Sought among 8 crystals of the NiAs type: a mean nearest-neighbour distance of 2.37 Å, within 0.02 Å. Candidates are calculated one at a time with PBE in GPAW. Candidates and their known mean atomic mass:

| candidate | mean atomic mass (u) |
|---|---|
| MnBi | 131.96 |
| MnSb | 88.35 |
| TiN | 30.94 |
| MnS | 43.50 |
| CdTe | 120.00 |
| GaAs | 72.32 |
| CrSb | 86.88 |
| MnAs | 64.93 |

Among crystals of the NiAs type, those with a higher mean atomic mass have mostly had a larger mean nearest-neighbour distance in earlier results, which guides the search.

First candidate: CrSb, 2.74 Å. The value is above the target, so the next candidate has a lower mean atomic mass. This is MnS (43.50 u), which gives 2.53 Å. The result is too high, which points to a lower mean atomic mass. The next candidate is therefore TiN, with a mean atomic mass of 30.94 u, and it gives 2.13 Å. Search ended without a match after three runs. The results so far and the search rule place the wanted mean atomic mass between 30.94 u and 43.50 u, but no untried candidate falls in that range. Closest result: MnS, with 2.53 Å.